Which of 12 crystals of space group R3m that contain oxygen has a longitudinal speed of sound of 6.6 km/s, within 0.1 km/s? To find out, we calculate the longitudinal speed of sound with MACE-MPA-0 in MACE for one candidate after another. We already have the volume per atom of every candidate from earlier calculations. These values are:

```
candidate	volume per atom (Å³)
ScZn3InO6	12.918
Zn3Ga2O6	11.600
CdCoO2	14.421
CdAl2O4	11.265
Mg4Zn3O7	9.879
MnSbO3	13.268
CdCuO2	14.236
KNbO3	13.724
ScAlSb2O6	13.601
Zr3Sn2Pb5O15	14.960
MgSc2O4	12.455
ZrHf2SnO8	11.098
```

Among crystals of space group R3m that contain oxygen, a larger volume per atom has mostly gone with a lower longitudinal speed of sound in earlier results. We use this to pick the next candidate.

The first candidate is CdCuO2, whose longitudinal speed of sound comes out at 4.5 km/s.

The value lies below the target. The next candidate, CdAl2O4, has a smaller volume per atom of 11.265 Å³ and yields 6.4 km/s.

A straight line through the two latest results meets the target at a volume per atom of about 10.952 Å³, so the next candidate is ZrHf2SnO8, at 11.098 Å³. It yields 6.5 km/s.

So this is the crystal that was looked for, and no further candidates need to be checked.